The aim is to find, among 15 crystals that contain cadmium, one with a shear modulus of 66 GPa, to within 2 GPa. Candidates are calculated one after another with PBEsol, using VASP. The mean nearest-neighbour distance of each candidate is known from earlier calculations:

| candidate | mean nearest-neighbour distance (Å) |
|---|---|
| ZnCd2HgS4 (Amm2) | 2.430 |
| Cd4TeS3 (Cm) | 2.564 |
| KCdBi (P4/nmm) | 3.213 |
| ZnCdSn2Sb4 (I-4) | 2.703 |
| Ta2CdO6 (C2/m) | 1.920 |
| CdTiO3 (R3c) | 1.942 |
| Cd3HgSe3S (R3m) | 2.580 |
| Mg2CdS3 (I-4m2) | 2.458 |
| BeCd3TeSe3 (P3m1) | 2.507 |
| Mg2Cd2HgTe5 (R3m) | 2.801 |
| YCdAg2 (Heusler) | 2.972 |
| MgCdO2 (P4/mmm) | 2.262 |
| ZnCd2S3 (I-4m2) | 2.431 |
| MgCd (P4/mmm) | 3.012 |
| ZnCdTe2 (P-4m2) | 2.685 |

The choice is guided by a trend seen earlier for crystals that contain cadmium. Those with a larger mean nearest-neighbour distance mostly show a lower shear modulus.

Candidate 1 is BeCd3TeSe3. The calculation gives 18 GPa. Since the value lies below the target, we take CdTiO3, whose mean nearest-neighbour distance is smaller at 1.942 Å. Its result is 65 GPa. The result is within the tolerance. This is the crystal we were searching for.